Finding a crystal with a target surface energy among films with (001) faces that contain selenium

Among 9 films with (001) faces that contain selenium, we look for a surface energy of 0.172 J/m² within 0.020 J/m², calculating one candidate after another with r2SCAN in VASP. Below is the mean nearest-neighbour distance of each candidate, as obtained in earlier calculations.

```
candidate       crystal structure    film  mean nearest-neighbour distance (Å)
CaSe(001)               rock salt  14.7 Å                                 2.94
Cd3Se2S(001)                 Immm  17.7 Å                                 2.73
Pb4TeSe2S(001)               C2/m  14.2 Å                                 2.85
Cs2Se(001)                   Pnma  10.7 Å                                 3.51
YSe(001)                rock salt  14.2 Å                                 2.84
LuAgSe2(001)           P2_12_12_1  13.4 Å                                 2.64
MgSe(001)               rock salt  10.9 Å                                 2.67
PbSe(001)               rock salt   6.2 Å                                 2.80
PtSnSe(001)                 P2_13  12.7 Å                                 2.53
```

In earlier results for films with (001) faces that contain selenium, the mean nearest-neighbour distance and the surface energy mostly moved in opposite directions, with a larger mean nearest-neighbour distance matching a lower surface energy. This informs which candidate comes next.

First, Pb4TeSe2S(001): the result is 0.390 J/m².

The result exceeds the target. We move to a larger mean nearest-neighbour distance and take CaSe(001) (2.94 Å), which yields 0.447 J/m².

Against the rule of thumb, CaSe(001) took the value further from the target. The mean nearest-neighbour distance alone does not decide the outcome, and we go on. To bring the value down, the next candidate has a larger mean nearest-neighbour distance. This is Cs2Se(001) at 3.51 Å, giving 0.185 J/m².

That meets the target of 0.172 J/m² within the tolerance. The search ends here, after three runs.